Crystals of space group Pm-3m: selection by maximum zone-centre phonon frequency without LO shift

Task: find which of 10 crystals of space group Pm-3m has a maximum zone-centre phonon frequency without LO shift of 286.74 cm⁻¹, within 20.00 cm⁻¹. Maximum zone-centre phonon frequency without LO shift calculated one candidate at a time with PBEsol in the unnamed code.

Known mean atomic mass for all candidates:

| candidate | mean atomic mass (u) |
|---|---|
| SnPb3O | 151.26 |
| GaHg3N | 137.10 |
| Cd3HgO4 | 75.23 |
| Sc3AlO | 35.57 |
| Hf3CdN4 | 87.99 |
| Sc3InO | 53.14 |
| In4Se3S | 91.03 |
| La3GaO | 100.49 |
| Y3CuN | 68.85 |
| Sc3GaO | 44.12 |

Earlier results for crystals of space group Pm-3m show that a higher mean atomic mass mostly goes with a lower maximum zone-centre phonon frequency without LO shift. This guides the choice of candidates here. The first candidate, Sc3GaO, gives 531.86 cm⁻¹. Too high, so the search moves to a higher mean atomic mass. La3GaO, with 100.49 u, gives 384.30 cm⁻¹. Linear estimate puts the mean atomic mass at about 137.76 u, so GaHg3N (137.10 u) is next. It gives 296.19 cm⁻¹. This is the crystal sought. Search closed.